Determination of the pressure that sets the density of ZnS (zinc blende)

Target: a density of 4.17 g/cm³ for ZnS (zinc blende), within 0.01 g/cm³. Variable: pressure. Method: Stillinger-Weber in LAMMPS. Runs are possible only at the following settings: 0, 1.5, 3 and 4.5 GPa.

A first calculation at 0 GPa gives 4.10 g/cm³. So far the result is too low. It is known that pressure raises the density. The next setting is therefore 1.5 GPa, and it yields 4.17 g/cm³. This meets the target of 4.17 g/cm³ within the tolerance, and the search is complete after two runs.